The aim is to find the pressure at which the shortest interatomic distance of CaIrO3 (Cmcm) reaches 1.946 Å, within 0.002 Å. Calculations with PBEsol in the unnamed code are used to answer this. Calculations are available only at -2, -1, 0, 0.3, 0.7, 1.5, 5 and 10 GPa, so the question can be answered only for these settings.

Starting at 10 GPa, the calculation returns 1.933 Å.

Given that pressure usually brings the atoms closer together, and that the present value is too low, the setting 5 GPa follows. Its result is 1.945 Å. With this value inside the tolerance, no further runs are needed.